**Targeting a prescribed minimum direct gap of CdHg3O4 (Pm) via the biaxial strain in the (010) plane**

Objective: the biaxial strain in the (010) plane at which CdHg3O4 (Pm) has a minimum direct gap of 1.039 eV, to within 0.010 eV. Method: optB86b-vdW as implemented in VASP 6.6.1. Calculations are available only at the following settings: -2, -1, 0, +1 and +2 %.

At 0 %, the initial calculation yields 0.949 eV. Too low. To determine the trend, a second run is made at -2 %, yielding 1.069 eV. The target lies between the results at -2 % and 0 %. The intermediate setting -1 % gives 1.007 eV. No available setting reproduces 1.039 eV within the tolerance. The results for -2 % and -1 %, which are neighbours, lie on either side of it. Of the two, -2 % is closer, at 1.069 eV. A linear estimate between them gives about -1.5 %.